Which of 11 crystals that contain tin has a maximum zone-centre phonon frequency without LO shift of 307 cm⁻¹, within 30 cm⁻¹? We calculate the maximum zone-centre phonon frequency without LO shift for one candidate at a time with PET-OMat-S in UPET. The volume per atom of every candidate is already known from earlier calculations. The table below collects these values.

\begin{tabular}{lrr}
\hline
candidate & structure & volume per atom (Å³) \\
\hline
ScFe5Sn2C2 & I4/mmm & 12.536 \\
LuCo2GeSn & I4mm & 17.309 \\
SnSeSN2 & I-4m2 & 15.914 \\
AlAu2Sn & P-6m2 & 21.321 \\
Si2SnC5 & Cm & 10.919 \\
InAu2PdSn4 & P2/m & 24.511 \\
Cs2SnPCl & P-6m2 & 43.140 \\
Sn3TeSeS & P3m1 & 28.550 \\
CoCu2Sn & P4mm & 14.047 \\
Si4SnC5 & I-4m2 & 11.515 \\
Ag2SnPbS4 & C2/m & 21.514 \\
\hline
\end{tabular}

The choice is guided by earlier results for crystals that contain tin: those whose volume per atom is larger mostly have a maximum zone-centre phonon frequency without LO shift that is lower. We begin with SnSeSN2, whose maximum zone-centre phonon frequency without LO shift comes out as 602 cm⁻¹. The last result is too high, which points to a crystal with a larger volume per atom. For InAu2PdSn4, with 24.511 Å³, we get 179 cm⁻¹. From a linear estimate based on the last two results, the target lies at a volume per atom of about 21.910 Å³. Among those left, Ag2SnPbS4 is nearest (21.514 Å³) and gives 243 cm⁻¹. A straight line through the last two results puts the target at a volume per atom of about 18.517 Å³. Of the remaining candidates, LuCo2GeSn (17.309 Å³) comes closest, and it gives 298 cm⁻¹. This is the crystal we were looking for, so the search stops here.